The question was at which biaxial strain in the (100) plane the density of Zn4CdSe5 (I-4m2) reached 5.56 g/cm³, within 0.01 g/cm³. We answered it with PBEsol calculations in VASP. We could run the calculations at -3, -2, -1 and 0 % and at no other settings.

A first run at 0 % came out at 5.43 g/cm³. So far the result was too low. It is known that stretching a crystal usually lowers its density. That pointed to -2 % as the next setting. The run gave 5.56 g/cm³. That met the tolerance. The search was over after two runs.